### Finding the biaxial strain in the (001) plane that gives Sr2Ti2Sb2OF2 (I4/mmm) a target volume per atom

At which biaxial strain in the (001) plane does Sr2Ti2Sb2OF2 (I4/mmm) attain a volume per atom of 20.102 Å³, within 0.030 Å³? r2SCAN calculations in VASP address this. The accessible settings are limited to -1, 0, +1 and +2 %.

The first run, at 0 %, gives 19.734 Å³. At this stage the result is too low. It is known that stretching a crystal usually gives it more volume. The search therefore moves to +2 %, which yields 20.093 Å³. Since this matches the target of 20.102 Å³ within the tolerance, no further runs are needed.